Using PBEsol+D3(BJ) in VASP 6.6.1, we look for the biaxial strain in the (0001) plane that brings the in-plane stress of Al5InN6 (P31m) to -14.53 GPa, within 1.00 GPa. We can run calculations at -3, -1.5, +1.5 and +3 % and at no other settings.

The first run, at -1.5 %, gives -6.67 GPa.

So far the result is too high, and we know that more stretching needs more tensile stress. That points to -3 % as the next setting. It gives -14.11 GPa.

The result lies within the tolerance, which ends the search after two runs.